Target: a lattice parameter c of 4.9890 Å for AlCuIr (C2/m), to within 0.0030 Å. Variable: pressure. Calculations: r2SCAN, VASP. Calculations are available only at 0, 2, 4 and 8 GPa.

Run 1: 8 GPa, result 4.9656 Å. The result is too low. The next setting, 4 GPa, was taken on the side indicated by the fact that pressure usually shortens the lattice parameters. It gave 4.9910 Å. The deviation from the target 4.9890 Å is within the tolerance, so the search stops here. Exactly 4.9890 Å corresponds, by interpolation between the runs, to about 4.31 GPa.